The aim is to find the biaxial strain in the (11-20) plane at which the density of NbTe (NiAs type) reaches 7.63 g/cm³, to within 0.01 g/cm³. This is answered with r2SCAN calculations in VASP 6.6.1. It should be borne in mind that the workflow permits runs at -1, 0, +1 and +2 % alone.

The first run, at 0 %, gives 7.77 g/cm³. It is known that stretching a crystal usually lowers its density. With the present value too high, the search therefore moves to +1 %, which returns 7.69 g/cm³. Fitting a straight line to the last two results puts the target at roughly +1.8 %. The closest setting that can be used is +2 %, and it gives 7.63 g/cm³. The result is within tolerance, which concludes the search.